For SiGe3 (P3m1), we search for the thickness of a hydrogen-capped film with (11-20) faces that brings the electron affinity to 3.342 eV, accepting any result within 0.020 eV. All runs use PBEsol in Quantum ESPRESSO. Runs are available at 5.9, 7.9, 9.9 and 11.8 Å and at no other settings.

The first run, at 5.9 Å, gives 3.085 eV.

With the starting setting at the edge of what is available and its result below the target, the search can only proceed in one direction. It moves to 7.9 Å, where the calculation returns 3.331 eV.

With this result inside the tolerance, we stop after two runs.